## Tuning of MgO (rock salt) toward a target Young's modulus by means of the pressure

For MgO (rock salt), the pressure is sought at which a Young's modulus of 312.5 GPa is obtained, with a tolerance of 1.0 GPa. All runs were carried out with PBEsol in VASP. Runs are possible at 0, 1.5, 3 and 4.5 GPa only, and no other settings were considered.

The search is started at 3 GPa, which yields 321.7 GPa.

The result exceeds the target. The direction of change cannot be inferred from one run alone, so a second run is made at 1.5 GPa. It gives 313.0 GPa. This result meets the target within the tolerance. The search was accordingly concluded, two runs having been made in all.